At which strain along [110] under uniaxial stress does the density of CeO2 (fluorite) come to 6.965 g/cm³, within a tolerance of 0.004 g/cm³? Calculations with PBE, carried out in GPAW 26.7.0, are used to answer this. Runs were possible at -2, -1, 0, +1 and +2 % only, and the discussion below is confined to these settings.

Beginning at −1 %, the first run returns 7.005 g/cm³.

At +1 %, the calculation gives 6.963 g/cm³. This setting was selected because the preceding value was too high and because stretching a crystal usually lowers its density.

The deviation from the target is within the tolerance. The search is accordingly complete after two runs.

An interpolation between the runs places the exact value of 6.965 g/cm³ at approximately +0.90 %.